# Targeting a given minimum optical phonon frequency within crystals that contain nickel

The search covers 12 crystals that contain nickel, looking for a minimum optical phonon frequency of 204.1 cm⁻¹ with a tolerance of 4.0 cm⁻¹. Each candidate is calculated separately with PBEsol in SIESTA 5.4.2.

Known values of mean atomic mass for the candidates are as follows.

```
candidate     structure  mean atomic mass (u)
ZnNiSe2            R-3m                 70.50
TiNiSi     half-Heusler                 44.88
MgInNi2         Heusler                 64.13
NiCu2Pb         Heusler                 98.25
InNi2Sn         Heusler                 87.73
CoNiPdPt           Pmmm                104.78
CoNiSe3             R-3                 70.91
Fe2Ni      antifluorite                 56.79
Zn3Ni2Cu         P4/mmm                 62.85
CoNi3              C2/m                 58.75
Ni3Si        Cu3Au type                 51.04
MnNiPdPt           Pmmm                103.78
```

The choice is guided by earlier results for crystals that contain nickel: in these, a higher mean atomic mass mostly comes with a lower minimum optical phonon frequency. Calculation starts with CoNi3, whose minimum optical phonon frequency comes out at 136.0 cm⁻¹. With the result below the target, the search moves to a lower mean atomic mass and takes TiNiSi (44.88 u), which gives 312.1 cm⁻¹. The last two results, taken along a straight line, suggest a mean atomic mass of roughly 53.39 u. Among the candidates left, Ni3Si with 51.04 u is the closest match and gives 202.4 cm⁻¹. With this result the crystal sought is found, and no further candidates are examined.